At which share of Si replaced by Pb does the Young's modulus of Si3Ge5Sn2 (C2) come to 76 GPa, within 2 GPa? Calculations with MACE-MPA-0, run in MACE 0.3.16, are used to settle this. Calculations are limited to a fixed set of settings, namely 0, 33.3, 66.7 and 100 %.

The initial run is made at 33.3 % and returns 56 GPa. Because the result is too low and one run cannot tell which way to go, 100 % is tried as a second setting, giving 37 GPa.

The last step moved the value the wrong way, so the next run is at 0 %, on the other side, and gives 75 GPa. With this, the target of 76 GPa is met within the tolerance, and no further runs are needed.